We have 13 crystals that contain vanadium and want one with a bulk modulus of 166.98 GPa, within 6.00 GPa. The bulk modulus is calculated for one candidate at a time, with MACE-MPA-0 using MACE.

The table below lists the formation energy of each candidate, taken from earlier calculations.

```
candidate   structure  formation energy (eV/atom)
VAlCo2         P4/mmm                     -0.3587
VMn2Al          Pm-3m                     -0.3269
VSi2           P6_222                     -0.4864
VN          rock salt                     -1.0415
HfVH3            Cmcm                     -0.3167
V4CN3            Cmmm                     -0.9061
Zr2TiVN4         P4mm                     -1.5173
VWSi4            F222                     -0.3980
VZn3       Cu3Au type                     -0.0318
TaVC2          P4/mmm                     -0.5465
HfV2SiC2         P3m1                     -0.4694
Zr3V2N5          Immm                     -1.3883
TiVCN            P3m1                     -0.9880
```

Earlier results for crystals that contain vanadium show that those with a higher formation energy mostly have a lower bulk modulus, and this guides the choice of candidates.

The search starts with HfV2SiC2, which gives 177.52 GPa.

This is above the target. A higher formation energy should help. VWSi4 has a formation energy of -0.3980 eV/atom, and its result is 245.18 GPa.

The rule of thumb does not hold for VWSi4, whose result lies further from the target. Clearly more than the formation energy counts here, and we continue. Since the result is too high, the search moves to a higher formation energy. The candidate VZn3, whose formation energy is -0.0318 eV/atom, gives 128.39 GPa.

Joining the last two results with a straight line points to a formation energy near -0.1528 eV/atom. The closest remaining candidate is HfVH3, at -0.3167 eV/atom, which yields 138.95 GPa.

As the value falls short of the target, a crystal with a lower formation energy is chosen next. This is VAlCo2, at -0.3587 eV/atom, and the result is 182.38 GPa.

This is too high, so a crystal with a higher formation energy comes next: VMn2Al, with -0.3269 eV/atom. It gives 165.35 GPa.

That is close enough to 166.98 GPa, and the search ends with this crystal.